Using PET-MAD-S 1.6+D3(BJ) in UPET, we look through 11 crystals that contain aluminium one by one for an elastic constant C44 of 143.53 GPa, within 4.00 GPa. Earlier calculations give the following formation energies for the candidates.

| candidate | formation energy (eV/atom) |
|---|---|
| Al2PN (P3m1) | -0.8585 |
| Al4SbAs3 (P-43m) | -0.4723 |
| AlCuTeS (P-4) | -0.6579 |
| AlInAsP (P3m1) | -0.4562 |
| YSc2Al2N5 (R-3m) | -1.8288 |
| Sc4AlN5 (I4/mmm) | -2.0894 |
| VAlC2 (R3m) | 0.0642 |
| YAlGaN3 (P3m1) | -1.1220 |
| AlBPN (P3m1) | -0.8815 |
| Al3GaBiAs3 (R3m) | -0.3500 |
| AlGa4P5 (R3m) | -0.5603 |

Previous results for crystals that contain aluminium point to a trend: a higher formation energy mostly comes with a lower elastic constant C44. The search follows this trend. For AlGa4P5, the first candidate, the calculated elastic constant C44 is 43.42 GPa. The value falls short of the target, which points to a lower formation energy. The next candidate is YSc2Al2N5, with -1.8288 eV/atom, giving 143.26 GPa. This crystal is the one sought, which ends the search after two runs.